Identifying a crystal with a specified ionisation energy among films with (11-20) faces

Among 10 films with (11-20) faces, we searched for one with an ionisation energy of 4.953 eV to within 0.060 eV. Each candidate was calculated in turn with PBE as implemented in GPAW 26.7.0. Structural relaxation was carried out earlier with a separate method, PBEsol.

Previous calculations give the band gap of all candidates. They are summarised in the table that follows.

<table>
<tr><th>candidate</th><th>crystal structure</th><th>film</th><th>band gap (eV)</th></tr>
<tr><td>Al2SbP(11-20)</td><td>R3m</td><td>8.2 Å</td><td>0.9</td></tr>
<tr><td>MgTiIn2N4(11-20)</td><td>P-6m2</td><td>7.0 Å</td><td>0.8</td></tr>
<tr><td>ScTlSe2(11-20)</td><td>R-3m</td><td>5.9 Å</td><td>0.5</td></tr>
<tr><td>CdHgSeS(11-20)</td><td>R3m</td><td>4.2 Å</td><td>1.7</td></tr>
<tr><td>Ga2AsP(11-20)</td><td>R3m</td><td>3.9 Å</td><td>1.7</td></tr>
<tr><td>LiAgCl2(11-20)</td><td>R-3m</td><td>7.4 Å</td><td>2.6</td></tr>
<tr><td>LiTaO3(11-20)</td><td>R3c</td><td>5.1 Å</td><td>3.9</td></tr>
<tr><td>Mg2Zn5Cd3O10(11-20)</td><td>–</td><td>8 Å, Mg at the surface</td><td>1.2</td></tr>
<tr><td>MgGeSe3(11-20)</td><td>R3c</td><td>13.2 Å</td><td>0.5</td></tr>
<tr><td>TiSiC2(11-20)</td><td>P3m1</td><td>6.5 Å</td><td>0.8</td></tr>
</table>

Among films with (11-20) faces, a larger band gap mostly goes with a higher ionisation energy, according to earlier results. We use this to guide the search. The first calculation, for LiTaO3(11-20), gave 6.302 eV. To lower the result, the next candidate needed a smaller band gap. CdHgSeS(11-20), with 1.7 eV, gave 5.539 eV. The last result exceeded the target. We therefore moved to a smaller band gap and calculated MgTiIn2N4(11-20) (0.8 eV), obtaining 4.654 eV. Drawing a straight line through the last two results gives a band gap of about 1.1 eV for the target. We chose Mg2Zn5Cd3O10(11-20), at 1.2 eV, and obtained 5.587 eV. A linear estimate based on the last two results points to a band gap of about 0.9 eV. The next candidate was therefore Al2SbP(11-20), at 0.9 eV, which gave 4.984 eV. It is therefore the crystal that was looked for. The search required five runs.